Candidates come from a set of 10 crystals of three elements, and PBEsol calculations in GPAW give the volume per atom of each in turn until one reaches 16.17 Å³, within 1.00 Å³. We already know the mean atomic mass of each candidate. The values follow.

| candidate | structure | mean atomic mass (u) |
|---|---|---|
| VRuN | P4/nmm | 55.3 |
| ZnCd3Te4 | Pm-3m | 114.1 |
| BaTiO3 | I4/m | 46.6 |
| Zn3HgSe4 | P-43m | 89.1 |
| Ca3MnO4 | C2/m | 29.9 |
| Sr4BiSb | I4mm | 113.5 |
| HfNi4Sn | F-43m | 88.7 |
| Cs2SnSe3 | C2/m | 103.6 |
| Mg6BiAs3 | Cm | 58.0 |
| Y3BiSe4 | Pm-3m | 98.9 |

Earlier results for crystals of three elements show that those with a higher mean atomic mass mostly have a larger volume per atom. This guides the choice of the next candidate. The search begins with Sr4BiSb. Its volume per atom comes out at 37.11 Å³. Since the value is too high, the next choice is VRuN, with a lower mean atomic mass of 55.3 u. The calculation returns 10.32 Å³. Joining the last two results by a straight line gives a mean atomic mass of roughly 68.0 u. We take Mg6BiAs3 (58.0 u), the nearest candidate left, and obtain 22.75 Å³. The search ends here without a match. The results so far and the search rule place the wanted crystal at mean atomic mass between 55.3 u and 58.0 u, but none of the untried candidates falls in that range. The closest result is that of VRuN, at 10.32 Å³.